Which of 12 crystals that contain lithium reaches a longitudinal speed of sound of 5.479 km/s? A deviation of up to 0.100 km/s is accepted. The candidates are calculated one after the other, using SevenNet-l3i5 in SevenNet 0.13.0.

The mean nearest-neighbour distance of each candidate is known from earlier calculations. The values are listed below.

| candidate | structure | mean nearest-neighbour distance (Å) |
|---|---|---|
| Li2TiAl | Heusler | 2.695 |
| Li3Ag | P6_3/mmc | 2.838 |
| LiPtSi | half-Heusler | 2.481 |
| Li4ZrTiO6 | C2 | 2.031 |
| Sr2LiAuO4 | P4/mmm | 2.204 |
| Li3La2YO6 | C2/m | 1.957 |
| NaLi3B4O8 | P1 | 1.530 |
| LiBSe2 | P3m1 | 2.151 |
| Li2Sn2O5 | Ccc2 | 1.955 |
| LiMgF3 | cubic perovskite | 2.116 |
| Li2NbBiO6 | R3 | 2.056 |
| Li2Al3AgO6 | C2/m | 2.001 |

Earlier results for crystals that contain lithium show a trend. Those with a larger mean nearest-neighbour distance mostly have a lower longitudinal speed of sound. This guides the choice of candidates.

Li3Ag is calculated first. It gives 3.431 km/s. The value lies below the target. So the next candidate should have a smaller mean nearest-neighbour distance. Sr2LiAuO4 is chosen, at 2.204 Å. Its result is 4.628 km/s. The result falls short. The search moves to a smaller mean nearest-neighbour distance. The candidate is Li3La2YO6, at 1.957 Å. The result is 5.537 km/s. The tolerance is met. This crystal is the result of the search.